Which of 14 films that contain oxygen has an electron affinity of 2.90 eV, within 0.20 eV? The electron affinity is calculated for one candidate at a time, with PW91 in VASP 6.6.1. Before these calculations, the structures had been relaxed with PBEsol. The band gap of every candidate is known from earlier calculations. We list them below.

| candidate | crystal structure | film | band gap (eV) |
|---|---|---|---|
| TiTaO4(110) | I4_1md | 9.5 Å | 0.17 |
| LiTaO3(11-20) | R3c | 10.3 Å | 3.48 |
| SnSiO4(100) | P-42_1m | 8.9 Å | 1.99 |
| ZrHfO4(100) | P2_1 | 10.1 Å | 3.42 |
| GeSnO4(010) | P2_1/c | 9.3 Å | 1.79 |
| LiAlO2(001) | P4_12_12 | 4.7 Å | 3.51 |
| SrNiO2(001) | Cmcm | 7.4 Å | 0.22 |
| ZrO2(100) | Pca2_1 | 5.3 Å | 3.82 |
| HfTiO4(100) | C2/m | 5.0 Å | 2.32 |
| SiGeN2O(100) | P2_1 | 9.6 Å | 2.90 |
| Ba2CaB2O6(100) | C2/m | 12.6 Å | 2.96 |
| MgZr2O5(001) | Cmcm | 10.4 Å | 3.75 |
| AlAgO2(11-20) | P6_3/mmc | 7.2 Å | 1.55 |
| TiO2(100) | rutile | 4.6 Å | 3.26 |

For films that contain oxygen, earlier results link the band gap and the electron affinity. A larger band gap mostly means a smaller electron affinity. The choice of candidates follows this rule.

LiAlO2(001) is the first candidate. It gives 2.62 eV. Since the value is too low, we move to a smaller band gap. The candidate is TiO2(100) (3.26 eV), which gives 4.80 eV. Since the value is too high, we move to a larger band gap. The candidate is LiTaO3(11-20) (3.48 eV), which gives 3.40 eV. The screening stops here with no hit. By the guiding rule and the data so far, the band gap of the wanted crystal should lie between 3.48 eV and 3.51 eV. Among the untried candidates, none has a band gap in this window. The closest value came from LiAlO2(001): 2.62 eV.